Here the aim is to find, among 11 crystals of three elements, one with a maximum zone-centre phonon frequency without LO shift of 266.84 cm⁻¹, within 30.00 cm⁻¹. The calculations use SevenNet-l3i5 in SevenNet 0.13.0 and cover one candidate at a time. The candidates and their known values of mean atomic mass are shown below.

| candidate | structure | mean atomic mass (u) |
|---|---|---|
| Nb6PbS16 | Amm2 | 56 |
| Zr6NiGe2 | P-62m | 83 |
| HfTiBr6 | Fm-3m | 88 |
| RbB3C5 | Amm2 | 20 |
| Ca5Zn2O7 | C2/m | 32 |
| Ti2GaSi | Pmc2_1 | 48 |
| Si8Ge3C5 | Pm | 31 |
| HfSi5N8 | Pm | 31 |
| Fe2CoCu | Pmmm | 59 |
| Ti2GeO4 | spinel | 33 |
| HgSiO3 | R32 | 55 |

Earlier work on crystals of three elements gives a rule. A higher mean atomic mass mostly means a lower maximum zone-centre phonon frequency without LO shift. The search follows this rule. The first candidate is RbB3C5. Its maximum zone-centre phonon frequency without LO shift comes out as 1351.39 cm⁻¹. The value is too high. So the search moves to a higher mean atomic mass. The next candidate is Zr6NiGe2 (83 u), which gives 220.44 cm⁻¹. This falls short of the target. The next crystal, Fe2CoCu, has a lower mean atomic mass of 59 u. Its result is 257.28 cm⁻¹. The value is close enough to 266.84 cm⁻¹. This crystal is therefore the answer.